Finding the strain along [1-100] under uniaxial stress that gives InAs (wurtzite) a desired transverse strain

The question addressed here is at which strain along [1-100] under uniaxial stress the transverse strain of InAs (wurtzite) reaches 0.54 %, within 0.05 %, and it is answered by PBE calculations in GPAW 26.7.0. Calculations are available only at -2, -1, +1 and +2 %, so the answer can be given only in terms of these settings.

At +1 %, the initial run produces -0.27 %. It is established that a crystal that is stretched in one direction usually shrinks across it. As the value found up to this point is too low, the search continued at -1 %, where the calculation gave 0.28 %.

Drawing a straight line through the two most recent runs places the target at roughly -1.9 %, so the next run is made at the nearest available setting, -2 %, and gives 0.55 %. With this value inside the tolerance, the search is complete, having taken three runs in total.

For reference, the table that follows lists every run discussed so far, arranged in the sequence in which it was performed.

| strain (%) | transverse strain (%) |
|---|---|
| 1 | -0.27 |
| -1 | 0.28 |
| -2 | 0.55 |